## Screening crystals of space group Cm that contain sulfur by formation energy

Which of 8 crystals of space group Cm that contain sulfur has a formation energy of -0.1940 eV/atom, within 0.0400 eV/atom? The formation energy is calculated with r2SCAN in VASP 6.6.1 for one candidate at a time. From earlier calculations, the mean nearest-neighbour distances of the candidates are as follows.

| candidate | mean nearest-neighbour distance (Å) |
|---|---|
| ScAl2InS6 | 2.362 |
| GaCuHg2Se3S | 2.421 |
| HfCu2HgSeS3 | 2.370 |
| Cd6Se5S | 2.620 |
| In2Ge2Te4S | 2.690 |
| Zr3Hf3S2N6O | 2.178 |
| Al3GaS6 | 2.284 |
| ZnCd9Hg2S12 | 2.501 |

Since earlier results for crystals of space group Cm that contain sulfur mostly pair a larger mean nearest-neighbour distance with a higher formation energy, the candidates are chosen accordingly.

For Zr3Hf3S2N6O, the first candidate, the calculated formation energy is -2.0382 eV/atom. The result is too low. The next candidate therefore has a larger mean nearest-neighbour distance: In2Ge2Te4S, at 2.690 Å, which gives -0.1944 eV/atom. With this result the search is complete after two runs, and this crystal is the one sought.